### The pressure at which MoSeS (R3m) reaches a set minimum direct gap

This section looks for the pressure that gives MoSeS (R3m) a minimum direct gap of 1.69 eV, within 0.01 eV. All runs use PBE+D3(BJ) in VASP. Calculations are available only at 0, 1, 2, 3 and 4 GPa.

Run 1 is at 3 GPa and gives 1.74 eV. The target is lower than this. To learn which way to go, a second run is made at 1 GPa. It yields 1.69 eV. The target of 1.69 eV is reached within the tolerance. The search ends after two runs.